The question to be answered is which of 16 crystals of space group C2/m has a density of 6.85 g/cm³, within 0.20 g/cm³. The density is calculated for one candidate at a time with SevenNet-l3i5 in SevenNet 0.13.0. Values of mean atomic mass, already available for all candidates, are listed here.

| candidate | mean atomic mass (u) |
|---|---|
| Al4Co2NiCuRu4 | 63 |
| AlGa6N7 | 39 |
| ZrHfSn2S8 | 64 |
| Li2Al3AgO6 | 25 |
| Sr2PtSO6 | 50 |
| NbSb2 | 112 |
| Nb8Ag2O21 | 42 |
| Y6AlGaN8 | 46 |
| Ce3ZrO8 | 53 |
| Li2AlGaO4 | 22 |
| Sn5SeS4 | 80 |
| Mg6CdHgF16 | 32 |
| CaMn5S6 | 42 |
| TiTa2Nb2N5 | 67 |
| CaMnTe2 | 88 |
| LiVS2 | 31 |

Earlier results for crystals of space group C2/m show that those with a higher mean atomic mass mostly have a higher density. This is used to guide the choice of the next candidate.

The first candidate chosen is TiTa2Nb2N5. Its density is calculated as 10.34 g/cm³. A value above the target calls for a crystal with a lower mean atomic mass. The choice falls on Li2AlGaO4 (22 u), which yields 4.13 g/cm³. Since the result falls short of the target, the next candidate should have a higher mean atomic mass. Ce3ZrO8 is chosen (53 u), and 6.79 g/cm³ is obtained. The crystal sought has thus been found, after three runs.